For SnSb2Te4 (single layer), we look for the biaxial strain in its plane that brings the ionisation energy to 5.00 eV, to within 0.02 eV, using PBEsol calculations in GPAW. For this, the options are -1, 0, +1 and +2 %, with nothing outside that list.

The search opens with a run at 0 %. The result is 4.83 eV.
That is below the target, and a single run does not show which way to move, so a second run is made at +2 %. It gives 5.01 eV.
Close enough to 5.00 eV, so no further runs are needed.
To hit 5.00 eV exactly, interpolation between the runs suggests about +1.89 %.